**Finding the biaxial strain in the (001) plane at which ZrHfSi2O8 (I-4m2) reaches a target in-plane stress**

For ZrHfSi2O8 (I-4m2), where does the in-plane stress hit -12.2 GPa, to within 1.0 GPa, as we vary the biaxial strain in the (001) plane? We find out with MACE-MPA-0 in MACE. Now, runs can be done at -3, -1.5, +1.5 and +3 %, but not at any other setting.

First we try +3 %. That gives 8.4 GPa. What we have so far is too high. Physics helps here: more stretching needs more tensile stress. Following that, the next setting is +1.5 %, and it gives 4.7 GPa. The last step helped but fell short, so the next run is at -1.5 %, further along. It gives -5.8 GPa. Following a straight line through the last two results lands us near -3.3 %. Running at the closest setting, -3 %, we get -12.8 GPa. That is within the tolerance of the target, so the search stops here.